### Locating the biaxial strain in the (0001) plane at which BN (R3m) reaches a target minimum direct gap

Calculations with rev-vdW-DF2 in Quantum ESPRESSO 7.5 determine the biaxial strain in the (0001) plane at which BN (R3m) has a minimum direct gap of 4.64 eV, to within 0.01 eV. Runs are available only at -1, 0, +1 and +2 %.

First run, at 0 %: 4.71 eV.

This is above the target. To find which way to go, a second run follows at +1 %. It gives 4.64 eV.

The target was 4.64 eV. This result is within tolerance, and the search stops here.